For BC2N (Pmm2), we look for the strain along [010] under uniaxial stress giving a density of 3.336 g/cm³, accepting results within 0.006 g/cm³. The calculations use PBE in VASP 6.6.1. The permitted settings are fixed at 0, +1.5, +3 and +4.5 %, and no other values can be requested.

At 0 %, the initial run yields 3.416 g/cm³. At this point the result is too high. It is known that stretching a crystal usually lowers its density, so the search moves to +3 %, obtaining 3.332 g/cm³. That is within the tolerance of the target value, and no further runs are needed. By interpolation, the setting giving exactly 3.336 g/cm³ is about +2.86 %.